# Finding the biaxial strain in the (001) plane that gives TiO2 (I4_1/amd) a chosen strain normal to the plane

Let's find the biaxial strain in the (001) plane at which the strain normal to the plane of TiO2 (I4_1/amd) hits 2.262 %, within 0.400 %. We use LAMMPS 22 Jul 2025 with rigid-ion Morse for each run. The list of possible settings is short: -3, -1.5, +1.5 and +3 %. Nothing outside that list can be run.

A first run at +1.5 % gives -1.826 %. Here the physics tells us where to go: a crystal that is stretched in a plane usually gets thinner across it. Our value is too low, so we step to -3 % and get 4.950 %.

A straight line through the two most recent points crosses the target at about -1.2 %. Running at the nearest setting, -1.5 %, gives 2.213 %. Close enough, so no further runs are needed.